## Search among crystals of space group Pm-3m for a given elastic constant C12

The question is which of 11 crystals of space group Pm-3m has an elastic constant C12 of 60.6 GPa, within 4.0 GPa. I calculate the elastic constant C12 with PBEsol in Quantum ESPRESSO, one candidate at a time.

The table below lists the mean nearest-neighbour distance of each candidate from earlier calculations.

```json
[
  {"candidate": "Sc3CdC", "mean nearest-neighbour distance (Å)": 2.442},
  {"candidate": "Hf3PbB", "mean nearest-neighbour distance (Å)": 2.474},
  {"candidate": "Cr3InN", "mean nearest-neighbour distance (Å)": 2.095},
  {"candidate": "Mg3GaP", "mean nearest-neighbour distance (Å)": 2.621},
  {"candidate": "AlFe3Si", "mean nearest-neighbour distance (Å)": 2.233},
  {"candidate": "La3AlN", "mean nearest-neighbour distance (Å)": 2.724},
  {"candidate": "Mg3GaN", "mean nearest-neighbour distance (Å)": 2.306},
  {"candidate": "Mg3GaAs", "mean nearest-neighbour distance (Å)": 2.691},
  {"candidate": "Bi", "mean nearest-neighbour distance (Å)": 3.224},
  {"candidate": "TaO", "mean nearest-neighbour distance (Å)": 2.096},
  {"candidate": "Ca3SiN", "mean nearest-neighbour distance (Å)": 2.568}
]
```

Earlier results for crystals of space group Pm-3m show that those with a larger mean nearest-neighbour distance mostly have a lower elastic constant C12. This relation guides the choice among the candidates. First run: Ca3SiN, giving 36.7 GPa. That is too low, so the next candidate should have a smaller mean nearest-neighbour distance. I chose Sc3CdC, whose mean nearest-neighbour distance is 2.442 Å. It gives 77.9 GPa. Linear estimate from the last two results: a mean nearest-neighbour distance of about 2.495 Å. Nearest remaining candidate: Hf3PbB, with 2.474 Å. Result: 61.4 GPa. This is the crystal I was looking for, so the search ends here.